### Finding the share of As replaced by P that gives Cu4BiAs3S4 (Pm) a chosen formation energy

We want to find the share of As replaced by P at which the formation energy of Cu4BiAs3S4 (Pm) comes to -0.2496 eV/atom, to within 0.0020 eV/atom, and use PET-MAD-S 1.6 calculations in UPET for this purpose. It is worth keeping in mind that the runs are limited to a fixed set of settings, namely 0, 33.3, 66.7 and 100 %.

The first run, at 100 %, gives -0.2537 eV/atom. Since the first run, made at the end of the range, gave a value that was too low, every setting that could raise it lies on the same side. We take 66.7 % next and find -0.2447 eV/atom. Since 66.7 % and 100 % are adjacent settings and the target of -0.2496 eV/atom lies between their results, the search cannot be refined any further. Neither result is within the tolerance. We report 100 % as the closer one, with -0.2537 eV/atom. Drawing a straight line between the two results, the target would be reached at about 85 %.